At what share of Mg replaced by Al does the lattice parameter a of Mg (hcp) reach 2.893 Å, to within 0.020 Å? We answer this with calculations using PBEsol in Quantum ESPRESSO 7.5. The calculations can be carried out only at the following settings: 0, 37.5, 62.5, 87.5 and 100 %.

The opening run is made at 0 %, and it returns 3.176 Å. The opening run, at an extreme setting, gave too high a value. That leaves settings on a single side. Next is 37.5 %, with a result of 3.025 Å. From a linear estimate, about 70 % should hit the target. The closest available setting is 62.5 %, and its result is 2.958 Å. A straight line through the last two runs reaches the target at about 87 %. The nearest available setting is 87.5 %, which gives 2.887 Å. The value is now close enough to 2.893 Å, and no further runs are needed.